Finding the biaxial strain in the (100) plane that gives LiAg7O4 (C2/m) a wanted minimum direct gap

At which biaxial strain in the (100) plane does LiAg7O4 (C2/m) have a minimum direct gap of 0.389 eV, within 0.010 eV? We answer this question with PBEsol calculations in VASP. Our runs are limited to the settings -1.5, 0, +1.5 and +3 %.

At 0 %, our first run yields 0.512 eV. The value lies above the target. Since a single run does not tell us the direction, we try +3 % next and obtain 0.256 eV. From a linear estimate based on the last two runs, we expect the target near +1.4 %. We run at +1.5 %, the closest available setting, and obtain 0.390 eV. The search stops here, with three runs in total, because this value matches 0.389 eV closely enough.